## Searching among crystals of space group Cc for a target band gap

The aim is to find which of 11 crystals of space group Cc has a band gap of 1.659 eV within 0.100 eV. Calculations with PBE in GPAW treat the candidates one after the other. The crystal structures come from a prior relaxation with PBEsol.

The following table gives the known mean atomic mass of each candidate.

```json
[
  {"candidate": "Al2GaP3", "mean atomic mass (u)": 36.10},
  {"candidate": "AlGa2As3", "mean atomic mass (u)": 65.20},
  {"candidate": "TaNbP2", "mean atomic mass (u)": 83.95},
  {"candidate": "BiSbSe3", "mean atomic mass (u)": 113.53},
  {"candidate": "PdPtSiGe", "mean atomic mass (u)": 100.55},
  {"candidate": "ZnP2O6", "mean atomic mass (u)": 24.81},
  {"candidate": "AlGa2P3", "mean atomic mass (u)": 43.23},
  {"candidate": "TaNbSb2", "mean atomic mass (u)": 129.34},
  {"candidate": "Ga3Sb2As", "mean atomic mass (u)": 87.94},
  {"candidate": "YAlGaN3", "mean atomic mass (u)": 37.94},
  {"candidate": "AlGa2N3", "mean atomic mass (u)": 34.74}
]
```

The choice of candidates follows a trend seen in earlier results for crystals of space group Cc. In these, a higher mean atomic mass usually comes with a smaller band gap. For AlGa2As3, the first candidate, the calculation gives 1.015 eV. Since the result is too low, the next candidate has a lower mean atomic mass. AlGa2P3 (43.23 u) gives 1.624 eV. This crystal is therefore the one we look for, and the search ends.